Using HSE06@PBE in GPAW, we calculate the band gap of 13 crystals that contain tin, one at a time, until we find one at 1.56 eV within 0.05 eV. The atomic positions and cell shapes were relaxed in advance, using PBE+D3(BJ). The following table gives the known mean atomic mass for every candidate.

| candidate | structure | mean atomic mass (u) |
|---|---|---|
| Ge2SnSe3S3 | P31m | 66.3 |
| HfSn2Se5S | Cm | 93.6 |
| ZrSn4Se2S8 | P3m1 | 65.4 |
| ZnSn2O3 | P2_1/m | 58.5 |
| ZnCdSn2O4 | I4mm | 59.9 |
| Pt2SnSe3S3 | Cm | 93.6 |
| SnP2S6 | R3 | 41.4 |
| Sn3Se2S4 | P-1 | 71.4 |
| ZrSn4S10 | P-3m1 | 59.1 |
| HfSn2S6 | P-3m1 | 67.6 |
| MgCd2Sn3O6 | P4mm | 58.4 |
| ZrHfSnSe6 | P3m1 | 95.8 |
| GeSnS4 | P2/m | 53.3 |

Earlier results show that, for crystals that contain tin, the band gap is mostly smaller where the mean atomic mass is higher. This is the rule we use to pick candidates.

First up is ZrSn4S10. Its band gap is 1.85 eV. The result is above the target. We therefore move to a higher mean atomic mass and try HfSn2S6 (67.6 u), which gives 1.93 eV. With HfSn2S6 we ended up further from the target, contrary to the rule of thumb. Clearly mean atomic mass does not decide everything, and we continue. We are too high, which points to a crystal with a higher mean atomic mass. With 93.6 u, HfSn2Se5S fits, and it gives 0.79 eV. Joining the last two results with a straight line points to a mean atomic mass of about 76.0 u. Among the remaining crystals, Sn3Se2S4 is closest with 71.4 u. It yields 1.56 eV. This is the crystal we were looking for.